# A search over biaxial strain in the (0001) plane for a given mean nearest-neighbour distance in WMoN2 (P3m1)

At what biaxial strain in the (0001) plane does the mean nearest-neighbour distance of WMoN2 (P3m1) come to 2.1573 Å, within 0.0010 Å? Calculations with PBE in VASP will settle this. The calculations are limited to a fixed set of settings, namely -3, -2, -1 and 0 %, and no values in between are available.

A first run at 0 % yields 2.1647 Å.

The value so far is too high. Since stretching a crystal usually moves its atoms apart, the next setting should lie on the side this indicates, and so we take −1 %, which gives 2.1578 Å.

This result is within the tolerance, so the search is finished.